We search 9 crystals of space group P-6m2 for one with a maximum zone-centre phonon frequency without LO shift of 307.9 cm⁻¹ within 30.0 cm⁻¹, calculating maximum zone-centre phonon frequency without LO shift with PET-OMat-S in UPET for one candidate at a time. The mean atomic mass of each candidate is known beforehand and listed below.

```
candidate	mean atomic mass (u)
Co4WMo	85.9
FeNi9	58.4
BaSrZr2Te6	117.3
CoRhRu2	91.0
OsBC	71.0
V2CuAuS4	61.3
InCo3NiCu3	67.6
VBC	24.6
Co2Pd2SiGe	71.9
```

Among crystals of space group P-6m2, previous calculations indicate that those with a higher mean atomic mass mostly have a lower maximum zone-centre phonon frequency without LO shift, which is used to select the next candidate.

1. The first calculation, for VBC, yields 1029.4 cm⁻¹.
2. Since the result is too high, the next candidate has a higher mean atomic mass. Co2Pd2SiGe, with 71.9 u, gives 312.5 cm⁻¹.

This crystal meets the criterion. The search ends after two runs.